### A target net spin moment per atom among crystals of space group Pm-3m

Among 12 crystals of space group Pm-3m, we look for one with a net spin moment per atom of 1.44 μB within 0.04 μB. PBEsol calculations in Quantum ESPRESSO handle one candidate after the other. Earlier calculations supply these values of the volume per atom for the candidates:

| candidate | volume per atom (Å³) |
|---|---|
| Mn3InN | 11.2 |
| Fe3NiP | 13.5 |
| Mn3CuN | 10.3 |
| Mn3InC | 11.5 |
| GaCo3N | 10.1 |
| Mn3NiN | 10.4 |
| Fe3PdN | 10.9 |
| V3InN4 | 9.7 |
| Cr3GaP | 15.1 |
| AlFe3C | 10.2 |
| Co3InN | 10.9 |
| Ti3CrN4 | 9.1 |

In earlier results, crystals of space group Pm-3m whose volume per atom is larger mostly show a net spin moment per atom that is larger. The choice of candidates relies on this.

The first candidate is Ti3CrN4, with a net spin moment per atom of 0.29 μB. Too low, so we choose Fe3NiP, whose volume per atom is larger at 13.5 Å³. Its result is 1.46 μB. This crystal meets the target, and the search ends.